Locating, among crystals of space group P2_1/c, a crystal of given maximum zone-centre phonon frequency without LO shift

Which of 15 crystals of space group P2_1/c reaches a maximum zone-centre phonon frequency without LO shift of 509 cm⁻¹, within 30 cm⁻¹? To answer this, I computed the maximum zone-centre phonon frequency without LO shift of one candidate at a time with PET-OMat-S in UPET 0.3.1. Table 1 lists the mean nearest-neighbour distance of each candidate, taken from earlier calculations.

\begin{tabular}{lr}
\hline
candidate & mean nearest-neighbour distance (Å) \\
\hline
HfSnS4 & 2.5225 \\
ZrO2 & 2.0979 \\
MnTeSe & 2.4740 \\
La2SnPbS6 & 2.6854 \\
TiNbS4 & 2.4072 \\
CrSe2O6 & 1.7578 \\
TaFeO4 & 1.9950 \\
ZnCuS4 & 2.1988 \\
ZrS2 & 2.5518 \\
MnRhS4 & 2.2625 \\
VWO4 & 1.9946 \\
CdNiSb4 & 2.6231 \\
Al9Pt2 & 2.5738 \\
NiSeS & 2.3048 \\
CoAuTe4 & 2.6108 \\
\hline
\end{tabular}

For crystals of space group P2_1/c, previous results indicate that the maximum zone-centre phonon frequency without LO shift is mostly lower when the mean nearest-neighbour distance is larger. This guided my selection. The first candidate was CdNiSb4, for which I obtained a maximum zone-centre phonon frequency without LO shift of 228 cm⁻¹. The value falls short of the target. I therefore chose a candidate with a smaller mean nearest-neighbour distance, namely NiSeS (2.3048 Å), and obtained 371 cm⁻¹. A straight line through the last two results puts the target at a mean nearest-neighbour distance of about 1.9976 Å. Of the remaining candidates, TaFeO4 comes closest, at 1.9950 Å, and it gave 834 cm⁻¹. A linear estimate from the last two results places the target near a mean nearest-neighbour distance of 2.2125 Å. The nearest remaining candidate is ZnCuS4, with 2.1988 Å, which gave 493 cm⁻¹. This matches the target of 509 cm⁻¹ within the tolerance, so the search ended here after four runs.